Which of 15 crystals that contain scandium has an effective hole mass of 1.934 mₑ, within 0.060 mₑ? I worked through them one at a time with mBJ calculations in VASP 6.6.1. All geometries had been relaxed with r2SCAN before I ran these calculations.

Here is the minimum direct gap for each candidate, taken from earlier calculations:

\begin{tabular}{lr}
\hline
candidate & minimum direct gap (eV) \\
\hline
Sc4GaIn3N8 (Pm) & 2.26 \\
Sc3Al2InN6 (Pmm2) & 1.96 \\
MgScGaO4 (R3m) & 5.43 \\
YScGaN3 (P3m1) & 2.63 \\
KScSn2O6 (Amm2) & 3.89 \\
ScTaPb2O6 (C2/m) & 3.51 \\
Sc2InBN4 (P3m1) & 1.70 \\
Sc2Al3B3N8 (Pm) & 3.15 \\
Sc2Al3InN6 (Amm2) & 2.73 \\
LuScSi2O7 (C2/c) & 5.51 \\
YScAl4N6 (Cm) & 3.72 \\
Y3Sc4N7 (C2/m) & 1.57 \\
Sc3Al2GaN6 (Pmm2) & 1.91 \\
Sc3Al2InN6 (Amm2) & 2.56 \\
Sc2AlGaS6 (Cm) & 1.60 \\
\hline
\end{tabular}

For crystals that contain scandium, earlier results show that those with a larger minimum direct gap mostly have a larger effective hole mass, so I used that to guide the choice.

I started with Sc2AlGaS6, which gives 1.306 mₑ.

That is too low. The next candidate has a larger minimum direct gap. It is Sc2Al3InN6, at 2.73 eV, and it gives 0.713 mₑ.

That result for Sc2Al3InN6 goes against the trend, so the minimum direct gap alone doesn't decide it. I continued from this point. To bring the value up, LuScSi2O7 is chosen for its larger minimum direct gap (5.51 eV). Result: 2.696 mₑ.

Since the value is too high, the next choice is KScSn2O6, whose minimum direct gap is smaller at 3.89 eV. The result is 1.971 mₑ.

This is the one, and the search ends here.